The task is to find the biaxial strain in the (100) plane at which TiCo2Ni (P4/mmm) has a strain normal to the plane of -0.893 %. A result within 0.200 % counts. We use PBEsol in GPAW 26.7.0. Keep in mind that we cannot pick any setting we like. Runs exist for -1.6, -0.8, +0.8 and +1.6 % and nothing else.

Our starting point is -1.6 %. There the value is 1.817 %. We are too high at the moment. Recall that a crystal that is stretched in a plane usually gets thinner across it. This points us to -0.8 %, which gives 0.903 %.

Draw a straight line through the last two runs. It reaches the target at about +0.77 %. The nearest available setting is +0.8 %. It gives -0.898 %. That meets the tolerance. No further runs are needed.